## Matching a wanted Debye temperature among crystals of two elements

We have 16 crystals of two elements and want one with a Debye temperature of 263.6 K, allowing 10.0 K. Calculations with MACE-MPA-0 in MACE are made for one candidate at a time. Before any calculation, we already know the mean atomic mass of each candidate, as listed below.

| candidate | structure | mean atomic mass (u) |
|---|---|---|
| LiAl7 | P-6m2 | 24.5 |
| Zr6C5 | C2/m | 55.2 |
| CuMo | P4/mmm | 79.7 |
| AlAg3 | Cu3Au type | 87.6 |
| LiI | rock salt | 66.9 |
| Sn3N4 | Fd-3m | 58.9 |
| NiTe | NiAs type | 93.1 |
| Si13Ge | Cm | 31.3 |
| AgAu | P4/mmm | 152.4 |
| Y2O3 | Pnma | 45.2 |
| CuSn4 | Ccce | 107.7 |
| FeCo3 | C2/m | 58.2 |
| Ga2Pt | antifluorite | 111.5 |
| HfN | zinc blende | 96.2 |
| V7Pt | Im-3m | 69.0 |
| Cu3Sn | P6_3/mmc | 77.3 |

To choose the next candidate, we use a trend seen in earlier results for crystals of two elements: where the mean atomic mass is higher, the Debye temperature is mostly lower.

First we calculate Zr6C5 and find 637.5 K. This is too high, so we turn to a crystal with a higher mean atomic mass: AgAu, whose mean atomic mass is 152.4 u. It gives 175.5 K. This is too low, so we turn to a crystal with a lower mean atomic mass: Ga2Pt, whose mean atomic mass is 111.5 u. It gives 163.9 K. For Ga2Pt, the result went the wrong way despite the rule of thumb. Clearly the mean atomic mass does not decide everything, and the search goes on. Since we are below the target, we choose a crystal with a lower mean atomic mass. AlAg3, at 87.6 u, gives 226.7 K. By a straight-line estimate, we want a mean atomic mass of about 73.6 u. The remaining candidate closest to this is Cu3Sn, at 77.3 u, and it gives 268.5 K. The search is finished, since this crystal comes close enough to 263.6 K. It took five runs.